## Dependence of the volume per atom of HfTiCN (R3m) on strain along [0001] under uniaxial stress

The strain along [0001] under uniaxial stress is sought at which HfTiCN (R3m) has a volume per atom of 11.066 Å³, with a tolerance of 0.010 Å³. Calculations with r2SCAN in the unnamed plane-wave code decide the question. Only the settings -1.5, 0, +1.5 and +3 % can be computed.

Starting at -1.5 %, the result is 10.878 Å³.

It is known that stretching a crystal usually gives it more volume. With the present value too low, the next run uses +1.5 % and gives 11.070 Å³.

The tolerance is met, and no further runs are needed. The search took two runs.

Linear interpolation between the runs places the exact value of 11.066 Å³ at about +1.44 %.